### NbCo3 (Cu3Au type): the biaxial strain in the (001) plane that gives a chosen mean nearest-neighbour distance

At which biaxial strain in the (001) plane does the mean nearest-neighbour distance of NbCo3 (Cu3Au type) reach 2.5127 Å, within 0.0040 Å? Calculations with PBE in VASP answer this. Calculations can be done at -3, -2, -1 and 0 % and at no other setting.

Starting at 0 %, the result is 2.5665 Å.

It is known that stretching a crystal usually moves its atoms apart. With the current value too high, the search continues at −1 %, which yields 2.5409 Å.

A straight line through the last two runs reaches the target at about −2.1 %. The nearest setting available is −2 %, which gives 2.5152 Å.

This agrees with 2.5127 Å to within the tolerance, and the search is complete.

All runs described in this section are collected in the following table in the order they were carried out.

| strain (%) | mean nearest-neighbour distance (Å) |
|---|---|
| 0 | 2.5665 |
| −1 | 2.5409 |
| −2 | 2.5152 |